**Searching crystals that contain gallium for a given band gap**

Problem: which of the 10 crystals that contain gallium has a band gap of 1.717 eV, to within 0.070 eV? The band gap is calculated with HLE17 in VASP 6.6.1, one candidate at a time. Structural relaxation had been carried out beforehand with r2SCAN.

Each candidate's mean atomic mass is already available and is listed here.

```
candidate,mean atomic mass (u)
GaCuSe2 (I-42d),72.8
AlGa2In2Sb5 (R3m),100.5
GaInSe2 (R3m),85.6
AlGa2In2P5 (R3m),55.1
Mg2GaAgSe4 (I-42m),67.8
Ga2InSbAs2 (P3m1),87.6
GaIn3As4 (P3m1),89.2
Al3GaInAs5 (R3m),64.0
Al3Ga2As3P2 (R3m),50.7
TaGaPt (half-Heusler),148.6
```

For crystals that contain gallium, earlier results show the band gap is mostly smaller where the mean atomic mass is higher. That points the way. We begin with GaInSe2, which gives 0.413 eV. The result is too low, so a crystal with a lower mean atomic mass comes next: Al3Ga2As3P2, with a mean atomic mass of 50.7 u. It gives 1.683 eV. That matches the target within the tolerance, and the search is complete after two runs.